Which of 15 crystals of space group P6_3/mmc has an elastic constant C11 of 82.2 GPa, within 6.0 GPa? To answer this, the elastic constant C11 of one candidate after another is calculated with PET-OMAD-S in UPET. Previous calculations supply the volume per atom of all candidates, as shown in the table below.

| candidate | volume per atom (Å³) |
|---|---|
| BaAgAs | 26.9 |
| NaLiS2 | 19.0 |
| InSiB | 17.1 |
| BaAuAs | 26.7 |
| BaInAs | 30.6 |
| V4InC3 | 10.8 |
| BaTaS3 | 22.6 |
| BaSnS3 | 25.2 |
| Cd2Bi | 25.0 |
| LiNbS2 | 15.4 |
| LiLaSi | 21.8 |
| InAu2 | 18.7 |
| KCuP | 22.0 |
| AlSn2N | 18.2 |
| Li2CuSb | 17.7 |

In earlier results for crystals of space group P6_3/mmc, candidates with a larger volume per atom have mostly had a lower elastic constant C11. This is used here to narrow the choice. We begin with KCuP, for which the calculation gives 99.5 GPa. The value is above the target. The next candidate therefore has a larger volume per atom: Cd2Bi, at 25.0 Å³, gives 51.7 GPa. A straight line through the last two results puts the target at a volume per atom of about 23.1 Å³. Of the candidates left, BaTaS3 (22.6 Å³) comes nearest, and it gave 83.9 GPa. Its result matches the target of 82.2 GPa within the tolerance, so the search stops after three runs with this crystal.